Target: a lattice parameter a of 7.0218 Å ± 0.0300 Å for Al2AsP (Cm). Runs with GFN1-xTB in tblite vary the share of Al replaced by In until the target is met. Runs are possible only at 0, 16.7, 50 and 100 %.

The first try uses 100 % and yields 7.3644 Å. The first run uses the setting at one end of the range and gives a value that is too high. Only settings on one side remain, so 50 % comes next. It gives 7.0193 Å. With this result inside the tolerance, the search ends. It takes two runs in all. Between the runs, an interpolation puts exactly 7.0218 Å at about 50.4 %.